**Exercise: choosing from crystals of space group R-3m by Young's modulus**

We searched among 9 crystals of space group R-3m for one with a Young's modulus of 49.47 GPa, within 9.00 GPa, calculating the Young's modulus of one candidate at a time with PBE in the unnamed plane-wave code.

Before the search, we gathered the volume per atom of each candidate from earlier calculations:

```
candidate	volume per atom (Å³)
Sc2CN	12.16
Ga3In2N5	11.04
TlPb	31.51
Ge2SeS	21.35
FeO	9.70
YSc4N5	12.12
LaY4N5	15.50
Ta6Cr7	14.78
CuAg3O2	17.21
```

For crystals of space group R-3m, earlier results indicated that a larger volume per atom mostly went with a lower Young's modulus. We used this to choose among the candidates. For the first candidate, Ga3In2N5, the calculation gave 242.61 GPa. Since the last result was too high, a candidate with a larger volume per atom was taken. For Ge2SeS (21.35 Å³), 110.19 GPa was obtained. The last value exceeded the target, so TlPb, with its larger volume per atom of 31.51 Å³, was calculated next, giving 23.34 GPa. After three runs, the search was stopped. The results gathered and the guiding rule placed the volume per atom of the wanted crystal between 21.35 Å³ and 31.51 Å³, but no remaining candidate had a value there. Of the crystals computed, TlPb came closest, with 23.34 GPa.